A crystal with the wanted density among crystals that contain oxygen

Question: which of 10 crystals that contain oxygen has a density of 6.1 g/cm³, within 0.2 g/cm³? The density is calculated for one candidate at a time, with PBEsol in ABINIT. Known mean atomic masses of the candidates:

| candidate | structure | mean atomic mass (u) |
|---|---|---|
| Li3TaO4 | I-43m | 33 |
| K3Mo2IO7 | P6_3/mmc | 42 |
| BaHf2PbO6 | Pmm2 | 80 |
| K3AuO | Pm-3m | 66 |
| Li5TaO5 | C2/m | 27 |
| Ag6AsPO8 | P23 | 55 |
| TiPbBi2O6 | R3 | 77 |
| HfSnPb2O6 | R3m | 81 |
| Li3Al2GaO6 | C2/m | 20 |
| BaTiO3 | Amm2 | 47 |

Choice of candidate uses a trend from earlier results: among crystals that contain oxygen, those with a higher mean atomic mass mostly have a higher density.

Run 1 is HfSnPb2O6. Result: 9.6 g/cm³. To bring the value down, BaTiO3 is chosen (mean atomic mass 47 u, lower). Result: 6.1 g/cm³. Match found. The search ends with this crystal.